This section searches 13 films with (11-20) faces for an ionisation energy of 7.1 eV, with a tolerance of 0.1 eV. We compute the ionisation energy of one candidate after another with PBEsol in GPAW. For each candidate, the band gap is already known from previous calculations. The table collects these values.

| candidate | crystal structure | film | band gap (eV) |
|---|---|---|---|
| B4PN3(11-20) | P3m1 | 5.4 Å | 1.01 |
| Ga2In2AsP2N(11-20) | – | 8 Å, N at the surface | 1.01 |
| NaBiTe2(11-20) | R3m | 10.5 Å | 0.97 |
| Be2CdHgS4(11-20) | P3m1 | 3.7 Å | 2.55 |
| Hg3Te2Se(11-20) | P3m1 | 9.0 Å | 0.61 |
| Rb4PdPtC4(11-20) | P-3m1 | 10.7 Å | 1.06 |
| ZnHgTeSe(11-20) | R3m | 6.4 Å | 1.21 |
| NaInSe2(11-20) | R-3m | 4.0 Å | 2.26 |
| ZnGeAsP(11-20) | R3m | 3.9 Å | 1.11 |
| LiAgCl2(11-20) | R-3m | 3.7 Å | 3.95 |
| TlAgSe2(11-20) | R3m | 6.5 Å | 0.21 |
| GaInSbP(11-20) | P3m1 | 4.2 Å | 1.39 |
| ZnS(11-20) | wurtzite | 11.3 Å | 2.54 |

Earlier results for films with (11-20) faces show that those with a larger band gap mostly have a higher ionisation energy. This guides the choice of candidates.

1. We take Ga2In2AsP2N(11-20) first and obtain an ionisation energy of 5.3 eV.
2. This result is too low, so we turn to a crystal with a larger band gap: Be2CdHgS4(11-20), whose band gap is 2.55 eV. It gives 6.0 eV.
3. The value lies below the target. We therefore choose LiAgCl2(11-20), with a larger band gap of 3.95 eV, and obtain 7.1 eV.

The crystal therefore satisfies the condition, and the search stops here.